### Among crystals that contain nitrogen, one with the right elastic constant C12

To find which of 14 crystals that contain nitrogen reaches an elastic constant C12 of 96.4 GPa, to within 8.0 GPa, the candidates go through PBEsol calculations in SIESTA 5.4.2 one at a time.

From earlier calculations, the volume per atom of each candidate is already known:

```
candidate  structure  volume per atom (Å³)
SnN        rock salt                14.455
BaNa2IN       P4/mmm                25.882
CdGeN2          R-3m                16.095
NaN3            R-3m                14.673
HfMoN2         P-6m2                10.789
ZrMoN2        P4/mmm                10.923
ZrNbCN        P4/mmm                11.492
InAlN2          R-3m                10.585
YGaN2           P3m1                14.794
GaN        rock salt                 9.590
ZrTiN2        P4/mmm                10.774
Ca3BiN         Pm-3m                22.796
GaBN2           P3m1                 8.655
TaN          WC type                10.655
```

Earlier results for crystals that contain nitrogen show that those with a larger volume per atom mostly have a lower elastic constant C12. This guides the choice of the next candidate.

We begin with GaN. Its elastic constant C12 comes out as 169.2 GPa. That is too high, so the next candidate should have a larger volume per atom: SnN, at 14.455 Å³. It gives 96.2 GPa. This crystal meets the target, and the search stops here.